Which pressure gives SiGeO4 (Ima2) a density of 2.817 g/cm³? The tolerance is 0.030 g/cm³. Runs with rigid-ion Morse in LAMMPS 22 Jul 2025 settle this. Only the settings 0, 1.5, 3 and 6 GPa are available for runs.

At 0 GPa the result is 2.155 g/cm³.

It is known that pressure raises the density. The value reached so far is too low. The next run therefore uses 3 GPa. Its result is 2.823 g/cm³. The result matches the target of 2.817 g/cm³ within the tolerance. The search stops after two runs.